Here's the question: at which thickness of a film with (110) faces does the electron affinity of GaP (zinc blende) reach 4.17 eV, to within 0.04 eV? We answer it with PBE calculations in GPAW. For the structures, we used ones already relaxed with PBEsol, a separate method from the one used here. Before guessing, remember that the setting can only be 5.8, 9.6, 13.5 and 17.3 Å, because those are the runs we are able to do.

At 13.5 Å, the first calculation comes out at 4.28 eV.

The result is too high. To find out which way to go, we need a second point, taken at 17.3 Å, and it comes out at 4.15 eV. So we are within the tolerance of the target and can stop here.